One of 11 crystals with the rock-salt structure is wanted whose longitudinal speed of sound is 6.801 km/s within 0.070 km/s. The longitudinal speed of sound comes from optB88-vdW runs in CP2K 2026.2, one crystal per run. The table gives the known mean atomic mass of every candidate.

```
candidate	mean atomic mass (u)
TaP	105.96
VC	31.48
LaS	85.48
PbSe	143.09
HfN	96.25
ZnS	48.72
HfC	95.25
CaS	36.07
TaN	97.48
YS	60.48
InN	64.41
```

In earlier results for crystals with the rock-salt structure, mean atomic masses and longitudinal speeds of sound mostly move in opposite directions: a higher mean atomic mass, a lower longitudinal speed of sound. The selection follows this trend.

We start with InN and obtain 5.920 km/s.

The result is below the target. We move to a lower mean atomic mass and take ZnS (48.72 u), which gives 5.595 km/s.

ZnS gives a result further from the target than its mean atomic mass would suggest. The mean atomic mass is not all that counts, and the search goes on. Since that is too low, VC, with a lower mean atomic mass of 31.48 u, is next. Result: 10.068 km/s.

A straight line through the last two results gives a target mean atomic mass of about 44.07 u. CaS, at 36.07 u, is the closest one left and yields 6.760 km/s.

This crystal is the one sought, and the search ends here.